This search asks which of 12 crystals that contain selenium reaches a shear modulus of 26.91 GPa, within 0.80 GPa. The shear modulus is computed for a single candidate at each step, with PET-MAD-S 1.6+D3(BJ) in UPET.

Earlier calculations give the volume per atom of each candidate, listed below.

| candidate | structure | volume per atom (Å³) |
|---|---|---|
| ScSbTeSe2 | P2/m | 27.400 |
| Rb2B2SeS5 | P2_1 | 23.162 |
| Mo4Te3Se5 | P3m1 | 22.428 |
| Zn3TeSeS | Cm | 22.977 |
| Bi2Sb4Te3Se6 | C2/m | 29.400 |
| Ca2SeS | P4/mmm | 24.227 |
| Ga2SeS | P-3m1 | 22.852 |
| GaIn3Se3S | P3m1 | 27.280 |
| Ga2TeSe | P3m1 | 27.293 |
| Bi4Se3SI4 | Pm | 32.552 |
| Zr2HfSe3S3 | P3m1 | 23.896 |
| Zn2Cd2TeSe2S | P3 | 25.730 |

Among crystals that contain selenium, a larger volume per atom has mostly gone with a lower shear modulus in earlier results, which helps us decide what to try. We start with Zn2Cd2TeSe2S, whose shear modulus comes out as 19.12 GPa. Since the result is below the target, we pick a crystal with a smaller volume per atom, namely Ga2SeS (22.852 Å³). It gives 21.68 GPa. With the result below the target, the next choice is Mo4Te3Se5, which has a smaller volume per atom of 22.428 Å³. Its result is 29.69 GPa. This search ends without a hit. The guiding rule, together with the three runs made, suggests a volume per atom somewhere from 22.428 Å³ to 22.852 Å³, yet every candidate left to try sits outside that range. The nearest value came from Mo4Te3Se5, at 29.69 GPa.